**Finding the biaxial strain in the (001) plane that sets the in-plane stress of TiCoF6 (P4/mmm)**

At which biaxial strain in the (001) plane does the in-plane stress of TiCoF6 (P4/mmm) reach -4.26 GPa, within 0.40 GPa? r2SCAN+rVV10 calculations in the unnamed code are used to find out. Runs are available only at -1.6, -0.8, +0.8 and +1.6 %.

A first calculation at +0.8 % yields 1.67 GPa. The result so far is too high. Since more stretching needs more tensile stress, the next run uses -1.6 %, which gives -4.04 GPa. The value falls inside the tolerance, and the search ends here.